Which of 10 crystals that contain sodium has a mean nearest-neighbour distance of 2.896 Å, within 0.060 Å? I calculate the mean nearest-neighbour distance with optB88-vdW in SIESTA, one candidate at a time. For all candidates, the mean atomic mass is known in advance:

| candidate | mean atomic mass (u) |
|---|---|
| BaNaZrTaO6 (F-43m) | 53 |
| Na2TaNbO6 (C2) | 42 |
| Na2In (I4/mcm) | 54 |
| Na2SnCl6 (Fm-3m) | 42 |
| NaAs (P4/mmm) | 49 |
| NaPb (P4/mmm) | 115 |
| NaBr (rock salt) | 51 |
| NaSi2N3 (Cmc2_1) | 20 |
| NaInBr4 (P3m1) | 76 |
| RbNa (CsCl type) | 54 |

Earlier results for crystals that contain sodium show that those with a higher mean atomic mass mostly have a larger mean nearest-neighbour distance. I used this to choose among the candidates. The first candidate is Na2TaNbO6, with a mean nearest-neighbour distance of 2.054 Å. The last result falls short, so I turn to NaInBr4, whose mean atomic mass of 76 u is higher. This gives 2.920 Å. So this crystal is the one I was looking for, found after two runs.